### Setting the Debye temperature of InSb (zinc blende) by variation of share of In replaced by Ga

The share of In replaced by Ga giving a Debye temperature of 204 K ± 2 K for InSb (zinc blende) is sought. Runs are made with PET-MAD-S 1.6 in UPET. The available settings are limited to 0, 25, 50, 75 and 100 %.

The search begins at 75 %, which gives 229 K. This is too high. The direction is not known from one run, so a second run is made at 50 %. It gives 215 K. The last two runs, joined by a straight line, put the target near 30 %. At 25 %, the nearest available setting, 204 K is obtained. This is within the tolerance, and the search ends.